**Which share of As replaced by Sb sets the lattice parameter c of ZnGaAsS (R3m) to a given value**

The aim is the share of As replaced by Sb at which ZnGaAsS (R3m) has a lattice parameter c of 19.1741 Å (tolerance 0.0500 Å). Runs were done with PBEsol in the unnamed code. The setting can only take the values 0, 33.3, 66.7 and 100 %.

First run, at 33.3 %: 19.3190 Å.

That is too high, and one run does not show which direction helps, so I ran 66.7 % as well: 19.5650 Å.

A straight line through the last two runs hits the target at about 14 %. The nearest available setting is 0 %, which gives 19.0801 Å.

Between 0 % and 33.3 % there is no other available setting, and the target, 19.1741 Å, lies between their results without either one being within the tolerance. 0 % comes closest with 19.0801 Å. Interpolating linearly gives roughly 13 % for the target.